Setting the band gap of Al2CdS4 (I-4) by adjusting the biaxial strain in the (110) plane

The question here is at which biaxial strain in the (110) plane the band gap of Al2CdS4 (I-4) reaches 2.64 eV, to within 0.01 eV. We answer it with PBEsol calculations in Quantum ESPRESSO. We can run calculations at -1, 0, +1 and +2 % and at no other settings.

The search begins with a run at 0 %, giving 2.81 eV. The value is too high, but one run alone does not tell us which way to move. A second run at −1 % gives 2.82 eV. The result moved away from the target, so +1 %, in the opposite direction, is next. It yields 2.74 eV. The result moved towards the target without reaching it, so +2 %, further along, is next. It yields 2.64 eV. This is within tolerance. The answer is +2 %, where the value is 2.64 eV, found after four runs.